For GaInAsP (P-4m2) I wanted the biaxial strain in the (001) plane at which the mean nearest-neighbour distance reaches 2.507 Å, within 0.001 Å. I searched for it with LAK calculations in VASP. Runs can be done at -0.75, 0, +0.75 and +1.5 % and at no other setting.

The first run, at +1.5 %, gave 2.529 Å. The value so far is too high. Since stretching a crystal usually moves its atoms apart, I moved to 0 %, which gave 2.515 Å. Following a straight line through the last two runs leads to about −0.86 %. The nearest available setting, −0.75 %, gave 2.507 Å. Since this lies within the tolerance, no further runs were needed. The search took three runs in total.